Search over pressure for a chosen static permittivity of AgHF2 (R-3m)

I search for the pressure that gives AgHF2 (R-3m) a static permittivity of 9.17 (tolerance 0.03), calculating with PBEsol in Quantum ESPRESSO. The settings available to me are 0, 4, 8 and 12 GPa, and no others.

Run 1, at 4 GPa, gives 8.70. Too low, and the direction is unknown after one run. Second run at 8 GPa: 9.10. The value moved toward the target without reaching it, so I continue to 12 GPa and get 9.17. The run at 12 GPa gives 9.17, which meets the target. I stop here after three runs.

All runs described above are listed below in the order I made them.

\begin{tabular}{lr}
\hline
pressure (GPa) & static relative permittivity \\
\hline
4 & 8.70 \\
8 & 9.10 \\
12 & 9.17 \\
\hline
\end{tabular}